**Locating the pressure that sets the Fermi velocity of Pt3Sn (Cu3Au type)**

We searched for the pressure at which the Fermi velocity of Pt3Sn (Cu3Au type) equals 3.027 ×10⁵ m/s to within 0.006 ×10⁵ m/s. All runs used PBE as implemented in SIESTA 5.4.2. Runs can be performed at 0, 2, 4 and 8 GPa, and at no other setting.

A first calculation at 0 GPa yielded 2.960 ×10⁵ m/s.

Starting at the limit of the range, the first run gave too low a value. The remaining settings all lie on one side of it. Of these, 4 GPa comes next. Its run gives 3.026 ×10⁵ m/s. This lies within the tolerance of the target value. No further runs are needed.